## Searching crystals of space group Cm for a target minimum optical phonon frequency

This part of the data set looks for a crystal among 10 crystals of space group Cm whose minimum optical phonon frequency is 45.62 cm⁻¹, to within 0.90 cm⁻¹. Candidates are calculated one after the other with Stillinger-Weber in LAMMPS.

Earlier calculations give the bulk modulus of each candidate, and these values are listed in the following table.

```
candidate    bulk modulus (GPa)
ZnCdHgTe3                 45.51
ZnCd3HgSe5                55.77
Cd4HgTe5                  42.56
Hg5Te4Se                  43.98
ZnCdHgSe3                 56.45
Zn4Cd2Te3S3               70.72
Cd5HgTe5S                 45.15
ZnCdHg4Se6                54.59
Hg4TeS3                   60.27
ZnCdHgS3                  67.73
```

Earlier results for crystals of space group Cm show that those with a higher bulk modulus mostly have a higher minimum optical phonon frequency, and this guided the choice of candidates.

1. The search starts with ZnCdHg4Se6, whose minimum optical phonon frequency comes out at 52.03 cm⁻¹.
2. Being above the target, this calls for a lower bulk modulus. The next candidate is therefore ZnCdHgTe3, whose bulk modulus of 45.51 GPa leads to 53.61 cm⁻¹.
3. With ZnCdHgTe3, the result moved the wrong way despite the rule of thumb, so other factors besides the bulk modulus play a part. The search is continued. To bring the value down, the search turns to Hg5Te4Se, which has a lower bulk modulus of 43.98 GPa. Its result is 41.30 cm⁻¹.
4. Since the value lies below the target, the search moves to a higher bulk modulus and takes Cd5HgTe5S (45.15 GPa), which yields 45.07 cm⁻¹.

This crystal is the one that was looked for, and the search stopped here.